The aim is the pressure at which GeSb2Te2Se2 (R-3m) has a lattice parameter c of 37.095 Å, within 0.010 Å. Runs with PBEsol in VASP 6.6.1 are used to find it. Runs are available only at 0, 0.5, 1 and 2 GPa.

The search starts at 0 GPa, which gives 37.241 Å. So far the value was too high. The next setting, 0.5 GPa, lies on the side indicated by the fact that pressure usually shortens the lattice parameters. Its result was 37.160 Å. A linear estimate from the last two results puts the target near 0.90 GPa. The closest setting is 1 GPa, which gives 37.092 Å. The target of 37.095 Å is met within the tolerance, and the search is complete.